The question is which biaxial strain in the (110) plane gives TaAgO3 (Fd-3m) a volume per atom of 14.02 Å³, allowing 0.04 Å³. It is settled by r2SCAN calculations in the unnamed code. Of all possible settings, only -2.4, -1.2, 0, +1.2 and +2.4 % are covered by calculations.

The first run, at -2.4 %, gives 13.75 Å³. Given that stretching a crystal usually gives it more volume, and that the present result is too low, the search continues with -1.2 %. The value there is 13.93 Å³.

Moving further in the same direction, to 0 %, gives 14.13 Å³. No setting meets the target. Neighbouring settings -1.2 % and 0 % give results on either side of 14.02 Å³, both outside the tolerance. Of the two, -1.2 % comes closest with 13.93 Å³, and a linear interpolation places the target at about -0.7 %.